### On the biaxial strain in the (001) plane required for a given density of WMoO6 (Amm2)

This section seeks the biaxial strain in the (001) plane that brings the density of WMoO6 (Amm2) to 5.529 g/cm³ within 0.009 g/cm³, using a series of PBEsol calculations in VASP 6.6.1. The set of settings at which calculations were possible is limited to -1.6, -0.8, 0, +0.8 and +1.6 %.

At -0.8 %, the initial run yields 5.618 g/cm³.

The search has so far produced a value that is too high. As stretching a crystal usually lowers its density, the next run is made at 0 %, which returns 5.574 g/cm³.

A straight line through the preceding two runs meets the target at approximately +0.82 %. Since +0.8 % is the nearest setting available, the calculation is made there, giving 5.528 g/cm³.

The target is thus reached within the tolerance, and the search ends here.